**Tuning the mean nearest-neighbour distance of SiGe2Pb (P-4m2) by biaxial strain in the (001) plane**

Aim of this experiment: find the biaxial strain in the (001) plane that brings the mean nearest-neighbour distance of SiGe2Pb (P-4m2) to 2.5137 Å (tolerance 0.0010 Å). Method: PET-MAD-S 1.6, as implemented in UPET 0.3.1. Keep in mind that calculations are possible at -1, -0.5, 0, +0.5 and +1 % and at no other settings.

The first run, at 0 %, gives 2.5184 Å.

Known from physics: stretching a crystal usually moves its atoms apart. With the current value too high, the search moves to −0.5 % and obtains 2.5137 Å. With this, the target of 2.5137 Å is met within the tolerance, and the search stops.